We seek, among 11 elemental crystals, a crystal whose elastic constant C44 equals 166.1 GPa to within 7.0 GPa, calculating the elastic constant C44 of each candidate in turn with CP2K 2026.2 using PBE. The table below lists the mean nearest-neighbour distance of each candidate, taken from earlier calculations.

```
candidate,structure,mean nearest-neighbour distance (Å)
Sn,I4/mmm,3.358
Cu,P6_3/mmc,2.577
Tc,fcc,2.747
Te,Pm-3m,3.214
Fe,hcp,2.414
Lu,fcc,3.451
Mg,bcc,3.127
Y,hcp,3.549
Na,bcc,3.661
Ba,bcc,4.353
Zr,fcc,3.202
```

The choice of candidates was guided by earlier results for elemental crystals, in which a larger mean nearest-neighbour distance is mostly accompanied by a lower elastic constant C44.

1. The first calculation, for Y, returns 24.6 GPa.
2. The value lies below the target, which points to a candidate whose mean nearest-neighbour distance is smaller. For Fe, with 2.414 Å, the result is 170.7 GPa.

This crystal is therefore the one that was sought, and the search ended there.